The question here is at which strain along [110] under uniaxial stress the volume per atom of W7Mo (P-4m2) reaches 16.01 Å³, within 0.02 Å³. Calculations with PBEsol in VASP answer it. Keep in mind that we can only run the calculations at -3, -1.5, 0, +1.5 and +3 %, so the answer has to be one of those settings.

I started at 0 %, which gives 15.92 Å³.

The current result is too low, and stretching a crystal usually gives it more volume. Putting those two together, the next setting to try was +1.5 %. It gave 16.00 Å³. This is close enough to the target of 16.01 Å³, and the search ends after two runs.